We want to find the biaxial strain in the (0001) plane at which the volume per atom of Al4GaInSb6 (P3m1) reaches 31.219 Å³, within 0.060 Å³. To answer this, we run PET-OMat-S calculations in UPET 0.3.1. Only the following settings can be computed: -0.8, 0, +0.8 and +1.6 %.

The first run, at +0.8 %, gives 31.556 Å³. We know that stretching a crystal usually gives it more volume. With the current value too high, this points to -0.8 % as the next setting, and the run there gives 30.811 Å³. By a linear estimate through the last two runs, the target lies near +0.08 %. The run at 0 %, the nearest available setting, gives 31.181 Å³. This is within the tolerance, so the search ends here.